Using PBEsol in FLEUR, we looked for the pressure at which the minimum direct gap of Sr2Cl2O (Cmmm) equals 3.611 eV to within 0.006 eV. Before these calculations, all structures were relaxed with r2SCAN. Runs are only possible at the following settings: 0, 1.5, 3 and 6 GPa.

Starting from 0 GPa, the result is 3.726 eV. The first run used the setting at the very end of the range, and its result came out too high. That leaves only the settings on one side of it, so the next run used 3 GPa, which gave 3.676 eV. The linear estimate from the last two runs is about 6.9 GPa. The closest setting we can use is 6 GPa, which yields 3.608 eV. With that, the result sits within the tolerance of the target, and the search closes after three runs.

The runs discussed so far are summarised below, from first to last.

<table>
<tr><th>pressure (GPa)</th><th>minimum direct gap (eV)</th></tr>
<tr><td>0</td><td>3.726</td></tr>
<tr><td>3</td><td>3.676</td></tr>
<tr><td>6</td><td>3.608</td></tr>
</table>